Among 8 crystals of space group P3_121 that contain oxygen, we looked for a crystal whose shear modulus came to 41.84 GPa, to within 1.00 GPa, running MACE-MPA-0 in MACE for one candidate at a time. From earlier calculations we already had the volume per atom of each candidate, listed below.

| candidate | volume per atom (Å³) |
|---|---|
| InNO4 | 10.6 |
| GaBiO4 | 16.5 |
| GeO2 | 14.4 |
| CaLi2SiO4 | 11.1 |
| NiPO4 | 14.3 |
| SiO2 | 13.4 |
| GaSbO4 | 16.1 |
| HgO | 18.1 |

Earlier work on crystals of space group P3_121 that contain oxygen had shown that a larger volume per atom mostly meant a lower shear modulus, so we chose accordingly. The first candidate was NiPO4, and its shear modulus came out as 17.32 GPa. The value was too low. Next came InNO4, a crystal with a smaller volume per atom (10.6 Å³), and it gave 49.65 GPa. From the last two results, a straight line gave about 11.5 Å³ as the volume per atom to aim for. Among the remaining crystals CaLi2SiO4 was closest, at 11.1 Å³, and it gave 53.48 GPa. CaLi2SiO4 broke the rule of thumb and moved away from the target, so more than volume per atom was at play. The search went on. To bring the value down, the next pick had a larger volume per atom. It was SiO2, whose volume per atom was 13.4 Å³, and the result was 42.49 GPa. So this was the crystal we had been looking for.